For LiAgS (half-Heusler), the share of Ag replaced by Na is varied until the calculated density equals 4.0 g/cm³ within 0.1 g/cm³. All runs use SevenNet-0 in SevenNet 0.13.0. Only the following settings can be evaluated: 0, 25, 50, 75 and 100 %.

The search begins at 100 %, which gives 1.7 g/cm³. The first run used the setting at one end of the available range, and its result was too low. Only settings on one side therefore remain, and the next run uses 75 %. It gives 2.4 g/cm³. A straight line through the last two runs reaches the target at about 18 %. The nearest available setting is 25 %, which gives 3.7 g/cm³. The change was in the correct direction but insufficient, so the search continues further to 0 %, where the value is 4.4 g/cm³. The neighbouring settings 0 % and 25 % give results on either side of 4.0 g/cm³, and both miss the tolerance. The best available setting is therefore 25 %, with 3.7 g/cm³. On a straight line between the two results, the target corresponds to about 14 %.